# Finding a target maximum gap near the Fermi level among iridium-doped crystals

Calculations with PBEsol in VASP, done one candidate at a time, were used to find which of 9 iridium-doped crystals has a maximum gap near the Fermi level of 1.584 eV, within 0.050 eV.

For reference, here is the change in volume per atom of every candidate, taken from earlier calculations:

\begin{tabular}{lrrr}
\hline
candidate & crystal structure & defect & change in volume (\%) \\
\hline
ZrPtGe & half-Heusler & Ir-doped, cell of 24 atoms & 0.048 \\
MgNb2O6 & P-42\_1m & Ir-doped, cell of 36 atoms & -0.594 \\
RuAs2 & Pnnm & Ir-doped, cell of 24 atoms & 0.421 \\
LuScTa2O8 & P2 & Ir-doped, cell of 24 atoms & -0.518 \\
LuYTa2O8 & C2 & Ir-doped, cell of 24 atoms & -0.025 \\
TaRuSb & half-Heusler & Ir-doped, cell of 24 atoms & 0.335 \\
MgTa2O6 & P4\_2/mnm & Ir-doped, cell of 36 atoms & -0.621 \\
OsAs2 & Pnnm & Ir-doped, +0.5\% biaxial strain in the (010) plane, cell of 24 atoms & -0.041 \\
PtN2 & Pa-3 & Ir-doped, cell of 24 atoms & 0.234 \\
\hline
\end{tabular}

For iridium-doped crystals, previous results show a trend: larger change in volume per atom, mostly smaller maximum gap near the Fermi level. The choice of candidates follows it.

I started with Ir-doped LuYTa2O8. Result: 1.456 eV.

Since the value is too low, a smaller change in volume per atom is needed. Ir-doped OsAs2, with -0.041 %, gives 0.428 eV.

Ir-doped OsAs2 breaks the expected trend, which shows that change in volume per atom does not account for everything. Since the value is too low, a smaller change in volume per atom is needed. Ir-doped MgTa2O6, with -0.621 %, gives 1.554 eV.

This crystal meets the target within the tolerance. Total: three runs.